# A target maximum zone-centre phonon frequency without LO shift among crystals that contain hafnium

The task is to find, among 13 crystals that contain hafnium, one with a maximum zone-centre phonon frequency without LO shift of 309.6 cm⁻¹, give or take 10.0 cm⁻¹. Each candidate is calculated in turn with PET-MAD-S 1.6 in UPET 0.3.1.

Previous work has computed the mean nearest-neighbour distance for each candidate. The table collects these values.

```
candidate   structure  mean nearest-neighbour distance (Å)
Mg4HfN4         P-43m                                2.092
Hf3TiC4        P4/mmm                                2.243
ZrHfSiGe           Pm                                2.620
Zr2HfTiSi8         Cm                                2.534
HfNb2Mo3N6       P3m1                                2.205
Hf2Ti3C5         R-3m                                2.225
Zr3HfMo2N6      P-3m1                                2.247
HfTa3C4        P4/mmm                                2.233
HfNbSi           P3m1                                2.572
Hf3Ru2         P6_3/m                                2.615
HfTi3Ge4         Pmmm                                2.633
ZrHf4N5        I4/mmm                                2.252
ZrHfMo2N4        P2/m                                2.221
```

Among crystals that contain hafnium, a larger mean nearest-neighbour distance usually goes with a lower maximum zone-centre phonon frequency without LO shift. The search uses this as a guide. The search opens with Hf3Ru2. Its maximum zone-centre phonon frequency without LO shift is 352.9 cm⁻¹. This is above the target. A candidate with a larger mean nearest-neighbour distance should help, and HfTi3Ge4 has one, at 2.633 Å. Its result is 303.8 cm⁻¹. HfTi3Ge4 meets the target with 303.8 cm⁻¹. That took two runs.